The aim here is to find the share of Sb replaced by As at which Al8In2Sb5P5 (Cm) has a lattice parameter b of 4.082 Å, give or take 0.008 Å. Each run uses PBEsol in CP2K. The available settings are limited to 0, 20, 60, 80 and 100 %.

The search opens with a run at 80 %. The result is 4.058 Å.

The result falls short of the target. To see which way to go, a second run at 60 % follows, giving 4.086 Å.

This is close enough to 4.082 Å, and the search ends.

Interpolated between the runs, the precise target of 4.082 Å corresponds to about 62.9 %.